**Band gap of GeTe (R3m) versus biaxial strain in the (11-20) plane: search for a target value**

The aim is to find the biaxial strain in the (11-20) plane at which the band gap of GeTe (R3m) reaches 0.366 eV, within 0.010 eV. Calculations with LDA in SIESTA are used. Only the settings 0, +1, +2 and +3 % are accessible to the calculations.

The run at 0 % comes first and gives 0.448 eV. With the value of the first run too high at the extreme setting, the search can proceed in one direction only. It continues with +1 %, giving 0.370 eV. This is within tolerance of the target, 0.366 eV, and the search ends after two runs.